This entry seeks the biaxial strain in the (0001) plane at which LaSb5O12 (R-3m) has a strain normal to the plane of -0.7 %. A deviation of 0.2 % is accepted. The runs use PBEsol in VASP 6.6.1. Each run must use one of the settings -2.4, -1.2, +1.2 and +2.4 %.

Run one is at -1.2 %. It gives 0.8 %. The value so far is too high. It is known that a crystal that is stretched in a plane usually gets thinner across it. The next setting is chosen on the side this points to. That setting is +2.4 %. It gives -1.5 %. A straight line through the two latest points reaches the target at roughly +1.1 %. The setting +1.2 % comes closest. The run there gives -0.8 %. This value counts as a match for the target of -0.7 %. The search ends here.